The task is to pick, from 12 crystals with the Heusler structure, one with a maximum atomic spin moment of 1.21 μB, allowing 0.10 μB either way. The maximum atomic spin moment of each candidate is calculated with PBE in CP2K 2026.2, one at a time. Keep in mind that a different method, PBEsol, was used to relax the crystal structures before these calculations were done. The table below lists the density of states near the Fermi level for each candidate, taken from earlier calculations.

| candidate | DOS within 0.2 eV of the Fermi level (states/eV per atom) |
|---|---|
| MnPd2Sb | 0.40 |
| FeRu2Sn | 0.53 |
| MnRu2Ge | 0.60 |
| MnNi2Sn | 0.62 |
| MnPd2Ge | 0.47 |
| MnFe2Si | 0.97 |
| Co2NiSi | 1.12 |
| MnCo2Si | 0.29 |
| MnRu2Si | 0.56 |
| VFeRu2 | 0.79 |
| FeRu2Si | 0.58 |
| MnPd2As | 0.38 |

Among crystals with the Heusler structure, earlier results show that the maximum atomic spin moment is mostly smaller when the density of states near the Fermi level is higher. This guided which candidate we tried. We start with MnRu2Ge. Its maximum atomic spin moment is 3.24 μB. That is too high. The next candidate should have a higher density of states near the Fermi level, so we choose Co2NiSi, with 1.12 states/eV per atom, and obtain 1.06 μB. This is too low, so we next take a crystal with a lower density of states near the Fermi level: MnFe2Si, whose density of states near the Fermi level is 0.97 states/eV per atom. It gives 2.63 μB. At this point the search comes to an end. The rule and the results so far call for a density of states near the Fermi level between 0.97 states/eV per atom and 1.12 states/eV per atom, but every candidate still untried lies outside that range. The closest value obtained was 1.06 μB, for Co2NiSi.